## Finding the biaxial strain in the (100) plane at which Si2GeO6 (C222) reaches a set mean nearest-neighbour distance

At which biaxial strain in the (100) plane does the mean nearest-neighbour distance of Si2GeO6 (C222) reach 1.6402 Å, within 0.0005 Å? PBEsol calculations in GPAW answer this. The accessible settings are limited to -2, -1, 0, +1 and +2 %.

The first run, at +2 %, gives 1.6456 Å. So far the result is too high. Because stretching a crystal usually moves its atoms apart, the search moves to 0 %. The result there is 1.6400 Å. This matches the target within the tolerance. The search ends here, after two runs. By interpolation, the setting for exactly 1.6402 Å is about +0.07 %.